## The lattice parameter c of Ti5Pd3Si8 (Pm) as a function of share of Pd replaced by Ni

The aim is to find the share of Pd replaced by Ni that brings the lattice parameter c of Ti5Pd3Si8 (Pm) to 9.660 Å, to within 0.020 Å. Calculations use PBEsol in VASP 6.6.1. Only the settings 0, 33.3, 66.7 and 100 % are available for runs.

At 100 %, the first result is 9.479 Å. Since the opening run used a limiting setting and its value was too low, only one side is left to try. Running 66.7 % next gives 9.660 Å. That is close enough to the target of 9.660 Å, and the search stops here.